Using UPET 0.3.1 with PET-OMat-S, a series of runs is made to locate the biaxial strain in the (001) plane at which the density of W3Mo2N5 (Cm) matches 13.140 g/cm³ to within 0.010 g/cm³. Calculations can be run only at the following settings: -1, -0.5, 0, +0.5 and +1 %.

Run one is made at +0.5 % and gives 13.083 g/cm³. It is known that stretching a crystal usually lowers its density. With the present value too low, the search therefore moves to 0 %, which returns 13.136 g/cm³. This falls within tolerance, so the search is complete after two runs.